Selecting among crystals of three elements by minimum direct gap

Out of 9 crystals of three elements, one with a minimum direct gap of 0.61 eV is wanted, within 0.08 eV. The minimum direct gap of each candidate is calculated separately, with rev-vdW-DF2 in CP2K 2026.2.

Previous calculations provide the volume per atom for all candidates, summarised here.

```
candidate  structure  volume per atom (Å³)
SrTiO3          Amm2                12.162
Rb2Pd3S4        Fddd                24.598
Sr2PdO3         Immm                15.238
PbH3F           Pnma                16.149
Ge2As2Te5      P-3m1                28.405
HfSnSe4        P-3m1                26.297
BaZn2P2        P-3m1                22.538
SnSeS             Pm                25.331
Sc2GeTe4       I-4m2                29.250
```

The selection is guided by a trend seen in earlier results for crystals of three elements: a larger volume per atom mostly comes with a smaller minimum direct gap. The first candidate is SrTiO3, and its minimum direct gap comes out at 2.38 eV. This is too high, so the next candidate has a larger volume per atom: BaZn2P2, whose volume per atom is 22.538 Å³. It gives 0.63 eV. This is the crystal the search was looking for.